For RbI (rock salt), the question is which pressure brings the minimum direct gap to 4.09 eV within 0.03 eV. Calculations with PBE in Elk were used to find out. Prior to the calculations reported here, each structure was relaxed with PBEsol. Only a fixed set of settings was available for the calculations, namely 0, 1, 2 and 4 GPa, so the answer has to be one of these.

Starting at 2 GPa gives a value of 4.25 eV.

As the value is too high and the right direction is not yet known, the next run was at 1 GPa. It gives 4.11 eV.

The result is within the tolerance of the target, so the search finished after two runs.